### Worked example: the strain along [001] under uniaxial stress at which TiTaC2 (C2/m) reaches a given density

The task is to find the strain along [001] under uniaxial stress at which TiTaC2 (C2/m) has a density of 9.99 g/cm³, within 0.01 g/cm³. Each trial is a PET-OMAD-S calculation in UPET 0.3.1. The settings at which a run can be made are 0, +0.75, +1.5 and +2.25 %, and none besides.

Starting at 0 %, the result is 10.06 g/cm³. As the current value is too high and stretching a crystal usually lowers its density, the search moves to +1.5 %. This gives 9.99 g/cm³. That result is close enough to the target of 9.99 g/cm³, and the search ends after two runs.